At which biaxial strain in the (100) plane does the band gap of GeO2 (rutile) reach 3.738 eV, within 0.040 eV? Calculations with HSE03 in VASP 6.6.1 are used to find out. The structures used here had been relaxed beforehand with a different method, PBEsol. The available settings are limited to -3.6, -2.4, -1.2 and 0 %.

First up is -3.6 %, giving 4.069 eV.

Run one used an extreme setting, and its value was too high. That leaves settings on one side only, and -1.2 % comes next, giving 3.421 eV.

A linear estimate from the last two runs points to about -2.4 %. The closest setting we can use is -2.4 %, and it gives 3.727 eV.

This is close enough to 3.738 eV, and the search ends.

All of the runs above appear in the following table, in order of execution.

<table>
<tr><th>strain (%)</th><th>band gap (eV)</th></tr>
<tr><td>-3.6</td><td>4.069</td></tr>
<tr><td>-1.2</td><td>3.421</td></tr>
<tr><td>-2.4</td><td>3.727</td></tr>
</table>